This section finds the pressure at which TlBi (CsCl type) has a mean nearest-neighbour distance of 3.3460 Å, within 0.0020 Å. The runs use revPBE+D3(BJ) in VASP 6.6.1. The available runs are limited to 0, 0.5, 1 and 1.5 GPa.

Starting at 0 GPa, the value is 3.3709 Å.

The result so far is too high. Since pressure usually brings the atoms closer together, the next setting is 0.5 GPa. It gives 3.3586 Å.

A straight line through the last two runs reaches the target at about 1.01 GPa. The nearest setting available is 1 GPa. It gives 3.3468 Å.

This lies close enough to the target of 3.3460 Å. The search stops after three runs.